Searching crystals with the zinc-blende structure for a target band gap

Using VASP 6.6.1 with TASK, we go through 9 crystals with the zinc-blende structure, one at a time, to find a band gap of 5.906 eV within 0.090 eV. All calculations start from structures relaxed earlier with r2SCAN.

Below, each candidate is listed with its mean atomic mass, which we already know.

| candidate | mean atomic mass (u) |
|---|---|
| MgO | 20 |
| GaAs | 72 |
| InSb | 118 |
| AlAs | 51 |
| GaSb | 96 |
| InBi | 162 |
| SiGe | 50 |
| AlSb | 74 |
| CdS | 72 |

Among crystals with the zinc-blende structure, a higher mean atomic mass has mostly gone with a smaller band gap in earlier results, which helps us decide what to try.

First up is GaSb. Its band gap is 0.722 eV. With the result below the target, the next choice is SiGe, which has a lower mean atomic mass of 50 u. Its result is 1.103 eV. The value falls short, so we look for a lower mean atomic mass. MgO has 20 u and gives 5.955 eV. That matches the target of 5.906 eV, so this is the crystal we were looking for, found after three runs.